### Locating the wanted band gap among crystals of three elements

Goal: a band gap of 0.805 eV, within 0.200 eV, among 12 crystals of three elements. One candidate per run, calculated with HSE06@PBE in GPAW. Geometries were relaxed with PBEsol in a preceding step. The following table gives the mean atomic mass of every candidate, known in advance.

| candidate | structure | mean atomic mass (u) |
|---|---|---|
| Zr3HfO8 | Cmmm | 48 |
| Pb5Te2Se3 | C2/m | 153 |
| ZnCd3Se4 | Pm | 90 |
| Al2AsP | Pmn2_1 | 40 |
| Mg3ZnSe4 | P-6m2 | 57 |
| Mg4CdO5 | Immm | 29 |
| GeSn3F8 | C2 | 48 |
| Cd3TeSe2 | Cm | 104 |
| AlPO4 | P3_121 | 20 |
| CsRbSe3 | Cmc2_1 | 91 |
| MgHfO3 | Pnma | 50 |
| NaBiO3 | R-3 | 56 |

Earlier results for crystals of three elements indicate that those with a higher mean atomic mass mostly have a smaller band gap, and the search uses this.

The search starts with GeSn3F8, whose band gap comes out as 4.198 eV. The result lies above the target, so the search moves to a higher mean atomic mass. Cd3TeSe2, at 104 u, gives 1.060 eV. To lower the result, Pb5Te2Se3 is tried, with a higher mean atomic mass of 153 u. It gives 0.695 eV. This is the crystal being looked for. The search ends after three runs.